The search covers 11 crystals of space group Cm that contain carbon and looks for a shear modulus of 67.2 GPa within 4.0 GPa. Each candidate is calculated in turn with MACE-MPA-0 in MACE 0.3.16.

From earlier calculations, the candidates have the following values of volume per atom:

| candidate | volume per atom (Å³) |
|---|---|
| Ta4Nb2C3 | 13.99 |
| Si4Ge5C3 | 15.90 |
| NbSiC2 | 12.15 |
| GeB12C2 | 7.98 |
| Si6GeSn2C3 | 17.31 |
| Si4Ge2SnC | 20.06 |
| Ta3Al3C5 | 11.47 |
| YScC3N6 | 12.22 |
| Si2Ge4Sn3C | 23.25 |
| Nb3Si4Ge2C5 | 12.68 |
| Ta3W3C5 | 11.62 |

In earlier results on crystals of space group Cm that contain carbon, volumes per atom and shear moduli mostly move in opposite directions, a larger volume per atom going with a lower shear modulus. The search relies on this.

Starting with Si4Ge2SnC, the result is 34.5 GPa. Next, with a smaller volume per atom: Si4Ge5C3 (15.90 Å³), giving 42.9 GPa. Too low. A candidate with a smaller volume per atom is next, Nb3Si4Ge2C5 (12.68 Å³), which gives 69.2 GPa. This is the crystal being looked for. The search ends after three runs.